For Pt3IrSi4 (Pm), the biaxial strain in the (010) plane is adjusted until the calculated strain normal to the plane lies within 0.30 % of -1.40 %. All runs use PBE in CP2K. Only the settings -2.4, -1.2, +1.2 and +2.4 % can be computed.

A first calculation at -1.2 % returns 1.38 %. The current result is too high, and a crystal that is stretched in a plane usually gets thinner across it. The search therefore moves to +1.2 %. Result: -1.34 %. With this result the target of -1.40 % is reached within the tolerance, and the search stops.